### Choosing the strain along [1-100] under uniaxial stress that gives Zn3CdSe2S2 (P3m1) a target uniaxial stress

In this exercise we ask at which strain along [1-100] under uniaxial stress the uniaxial stress of Zn3CdSe2S2 (P3m1) reaches -1.63 GPa, within 0.20 GPa. We answer it with PBE calculations in VASP 6.6.1. For this exercise, a calculation can be done at -2.4, -1.2, +1.2 and +2.4 %, but not in between or beyond these values.

The first run, at +1.2 %, gives 0.79 GPa. The current value is too high, and more stretching needs more tensile stress. Both together point to -2.4 % as the next setting. Running it gives -1.59 GPa. We are within the tolerance now, and the search stops.